## Which thickness of a film with (100) faces brings WMoN2 (Imm2) to the desired mean nearest-neighbour distance

Using SevenNet-l3i5 in SevenNet, I searched for the thickness of a film with (100) faces at which the mean nearest-neighbour distance of WMoN2 (Imm2) equals 2.1221 Å, within a tolerance of 0.0030 Å. The calculations can only be carried out at 4.3, 5.7, 7.1 and 8.5 Å, so the answer is limited to these settings.

A first run at 4.3 Å gave a value of 2.0719 Å. 7.1 Å was tried next, because the first run, made at the end of the range of settings, gave a value that was too low and left candidates on one side only. It gave 2.1125 Å. The value moved toward the target without reaching it. Continuing in the same direction, the run at 8.5 Å gave 2.1226 Å. With this result the target is met within the tolerance, after three runs.